At what strain along [001] under uniaxial stress does NbAsO4 (Pna2_1) reach a density of 4.88 g/cm³, to within 0.01 g/cm³? Calculations with PBEsol in VASP answer this. We can run calculations at 0, +0.8, +1.6 and +2.4 % and at no other settings.

We start at 0 %, which gives 4.91 g/cm³. So far the result is too high, and we know that stretching a crystal usually lowers its density. That points to +1.6 % as the next setting. It gives 4.85 g/cm³.

A linear estimate from the last two runs gives about +0.80 %. The nearest setting we can use is +0.8 %, and it yields 4.88 g/cm³. That is close enough to the target of 4.88 g/cm³, and the search stops after three runs.